### Screening films that contain selenium by electron affinity

Among 12 films that contain selenium, the one with an electron affinity of 3.906 eV, within 0.020 eV, is sought. The electron affinity is calculated for one candidate at a time, with LDA in PySCF 2.15.1. A separate method, PBEsol, was used earlier to relax the structures.

Earlier calculations give the following values of band gap for the candidates.

<table>
<tr><th>candidate</th><th>crystal structure</th><th>film</th><th>band gap (eV)</th></tr>
<tr><td>SnPbSeS(11-20)</td><td>R3m</td><td>6.3 Å</td><td>0.288</td></tr>
<tr><td>Ge2SeS(010)</td><td>Cm</td><td>3.8 Å</td><td>0.941</td></tr>
<tr><td>Cd2SeS(11-20)</td><td>P3m1</td><td>4.2 Å</td><td>2.270</td></tr>
<tr><td>PbSe(001)</td><td>rock salt</td><td>9.2 Å</td><td>0.661</td></tr>
<tr><td>ZnSe(10-10)</td><td>wurtzite</td><td>10.3 Å</td><td>1.641</td></tr>
<tr><td>Pb2SeS(100)</td><td>Pmn2_1</td><td>8.6 Å</td><td>0.909</td></tr>
<tr><td>SnSe(110)</td><td>rock salt</td><td>4.2 Å</td><td>1.067</td></tr>
<tr><td>CdSe(110)</td><td>zinc blende</td><td>4.3 Å</td><td>1.909</td></tr>
<tr><td>Hg2TeSe(110)</td><td>–</td><td>9 Å, Te at the surface</td><td>0.486</td></tr>
<tr><td>SnPb4Te4Se(11-20)</td><td>R3m</td><td>9.1 Å</td><td>0.704</td></tr>
<tr><td>Ge2SnTe2Se(010)</td><td>Cm</td><td>6.3 Å</td><td>0.309</td></tr>
<tr><td>Ge3Se2O4(101)</td><td>–</td><td>7 Å, Se at the surface</td><td>0.602</td></tr>
</table>

The choice is guided by earlier results for films that contain selenium. In these, a larger band gap mostly went with a smaller electron affinity. A first calculation is made for PbSe(001). It gives 4.061 eV. This is too high. So a crystal with a larger band gap is taken next: SnSe(110), with 1.067 eV. It gives 3.952 eV. The value is too high. The next candidate, ZnSe(10-10), has a larger band gap (1.641 eV). For it, 4.062 eV is obtained. The result for ZnSe(10-10) does not follow the rule of thumb. It is further from the target. More than the band gap must matter. The search continues. As the result is above the target, the next candidate should have a larger band gap. CdSe(110), at 1.909 eV, comes out at 3.954 eV. The result is too high. A larger band gap is therefore sought. Cd2SeS(11-20) is chosen (2.270 eV), and it gives 3.899 eV. With this crystal, the search is complete after five runs.